The aim is to find the biaxial strain in the (111) plane at which LiAl (Fd-3m) has a volume per atom of 16.00 Å³, within 0.06 Å³. The volume per atom is calculated with PBE in SIESTA. The available settings are limited to -2, -1, 0, +1 and +2 %.

We start at 0 %, which gives 16.15 Å³. The value so far is too high. Since stretching a crystal usually gives it more volume, the next setting is −1 %, which gives 15.87 Å³. Since 16.00 Å³ falls between the results for the neighbouring settings −1 % and 0 %, and neither result is within the tolerance, no setting is accepted. The closest is −1 %, with 15.87 Å³. A straight line through both results meets the target at about −0.5 %.